**Finding the biaxial strain in the (110) plane that brings Ir (fcc) to a chosen density**

We look for the biaxial strain in the (110) plane that brings the density of Ir (fcc) to 23.394 g/cm³, within 0.100 g/cm³, using MS2 calculations in VASP 6.6.1. Only the settings -3, -1.5, 0, +1.5 and +3 % are available for calculation.

Starting at 0 %, we get 22.872 g/cm³. The current value is too low. It is known that stretching a crystal usually lowers its density, so the search shifts to -1.5 % and finds 23.357 g/cm³. This result lies close enough to the target of 23.394 g/cm³, and the search ends after two runs.